## Finding the biaxial strain in the (100) plane that gives TaMoS4 (Cm) a chosen volume per atom

The biaxial strain in the (100) plane is adjusted until the volume per atom of TaMoS4 (Cm) lies within 0.040 Å³ of 17.759 Å³. Each run uses PBE+D3(BJ) as implemented in VASP. Runs could be carried out at -1.5, -0.75, 0, +0.75 and +1.5 % and at no other setting.

The search begins at −1.5 %, which gives 17.329 Å³. The value obtained so far was too low. It is known that stretching a crystal usually gives it more volume. The next run therefore used 0 %, on the side this points to. It gave 17.779 Å³. The result meets the target of 17.759 Å³ within the tolerance. No further run is needed, and the search ends after two runs. An interpolation between the runs places the exact value of 17.759 Å³ at about −0.067 %.